This search looks for the biaxial strain in the (010) plane that brings the volume per atom of NiCu2Ag (P2_1/m) to 12.41 Å³ within 0.02 Å³, using UPET with PET-MAD-S 1.6. Only the following settings are available for runs: -3, -2, -1 and 0 %.

At 0 %, the first calculation comes out at 12.76 Å³. So far the value is too high, and stretching a crystal usually gives it more volume. That points to -1 % as the next setting, and it gives 12.59 Å³.

Going by a straight line through the two latest results, the target should be at roughly -2.1 %. So we take -2 %, the nearest available, and obtain 12.48 Å³. From the last two runs, a linear estimate lands at about -2.6 %. The closest setting we have is -3 %. There the value is 12.37 Å³. The search ends without a match. The target 12.41 Å³ lies between the results for -3 % and -2 %, which are neighbouring settings, but neither result is within the tolerance. The closest is -3 %, with 12.37 Å³. A straight line between the two results reaches the target at about -2.6 %.